## The maximum zone-centre phonon frequency without LO shift of crystals of space group P2/m and the search for a target value

Among 10 crystals of space group P2/m, one with a maximum zone-centre phonon frequency without LO shift of 397.1 cm⁻¹, within 20.0 cm⁻¹, is sought. Candidates are calculated one at a time with PET-OMAD-S in UPET. Known for all candidates is the mean atomic mass, listed here:

```
candidate   mean atomic mass (u)
GaCu7                       64.3
YSc5N6                      33.1
Ti4Si3Ge                    43.5
HfPd2PtGe2                 121.9
ZrHf2TiN4                   69.0
Zr4Si3Ge                    65.2
NbW3                       161.1
Hf4Si3Ge                   108.9
Al6Cu2Ag                    44.1
V2PNO                       32.6
```

Within crystals of space group P2/m, mean atomic mass and maximum zone-centre phonon frequency without LO shift mostly move in opposite directions in earlier results, with a higher mean atomic mass giving a lower maximum zone-centre phonon frequency without LO shift. This guides which candidate comes next.

Calculated first, Al6Cu2Ag gives a maximum zone-centre phonon frequency without LO shift of 374.0 cm⁻¹. That lies below the target. Choosing a lower mean atomic mass leads to Ti4Si3Ge, at 43.5 u, which gives 374.6 cm⁻¹. Since the value is too low, YSc5N6 follows, with its lower mean atomic mass of 33.1 u. The result is 656.9 cm⁻¹. After three runs, the search ends without a match. The results and the search rule point to a mean atomic mass between 33.1 u and 43.5 u, and none of the remaining untried candidates lies in that range. The closest was Ti4Si3Ge, with 374.6 cm⁻¹.